Calculations with PBEsol in the unnamed code locate the strain along [11-20] under uniaxial stress that brings the uniaxial stress of La2O3 (P-3m1) to 2.9 GPa, within 0.3 GPa. The runs are restricted to -3, -1.5, +1.5 and +3 %.

The first run, at −1.5 %, gives −1.4 GPa. With the current value too low, the search moves to +3 %, because more stretching needs more tensile stress. This setting gives 2.7 GPa. This is within the tolerance of the target, and the search ends.